At which pressure does the mean nearest-neighbour distance of FeCo6Pt7 (P4/mmm) come to 2.6030 Å, within 0.0020 Å? Calculations with EAM in LAMMPS are used to answer this. Calculations are available only at the following settings: 0, 2.5, 5 and 10 GPa.

The first run, at 0 GPa, gives 2.6139 Å. The next run uses 5 GPa and gives 2.5934 Å. This choice follows from the value so far being too high, since pressure usually brings the atoms closer together. The last two runs, joined by a straight line, point to about 2.7 GPa. The nearest setting that can be used is 2.5 GPa, giving 2.6037 Å. This value is acceptable, being within the tolerance, and the search concludes with three runs in all.